We want to find the biaxial strain in the (0001) plane at which the volume per atom of LaYO3 (P3m1) comes to 14.262 Å³, to within 0.020 Å³, and use PBEsol calculations in SIESTA 5.4.2 for this purpose. It is worth keeping in mind that the runs are limited to a fixed set of settings, namely -3.6, -2.4, -1.2 and 0 %.

We start at -1.2 % and obtain 14.577 Å³.
As stretching a crystal usually gives it more volume, and the present value is too high, the search moves towards -3.6 %. With this setting we obtain 14.266 Å³.
This agrees with the target within the tolerance, which concludes the search.